**Finding the pressure that gives PbSe (rock salt) the wanted mean nearest-neighbour distance**

The mean nearest-neighbour distance of PbSe (rock salt) depends on the pressure. Target: 2.98 Å, tolerance 0.01 Å. Each run is an SCAN calculation in GPAW. The run grid is fixed at 0, 2, 4, 6 and 8 GPa. Points between these settings cannot be run.

The first run is at 0 GPa. It gives 3.08 Å. The last result was too high. The next step follows because pressure usually brings the atoms closer together. It is 2 GPa, which gives 3.04 Å. Still short of the target. We continue in the same direction to 4 GPa and get 3.01 Å. A linear estimate puts the target near 6.0 GPa. The run at 6 GPa, the nearest available, gives 2.98 Å. That meets the target of 2.98 Å within the tolerance. No further runs are needed.

All runs are listed below in the order they were made.

| pressure (GPa) | mean nearest-neighbour distance (Å) |
|---|---|
| 0 | 3.08 |
| 2 | 3.04 |
| 4 | 3.01 |
| 6 | 2.98 |